The question is which strain along [0001] under uniaxial stress brings the uniaxial stress of NbB2 (P6/mmm) to −3.81 GPa, within 0.70 GPa. Calculations with PBEsol in VASP answer it. The available settings are -2, -1, +1 and +2 %. No others can be run.

Starting at +2 % yields 7.22 GPa. So far the result is too high. Since more stretching needs more tensile stress, the next setting is −1 %. It gave −3.59 GPa. This is within the tolerance. The search ends.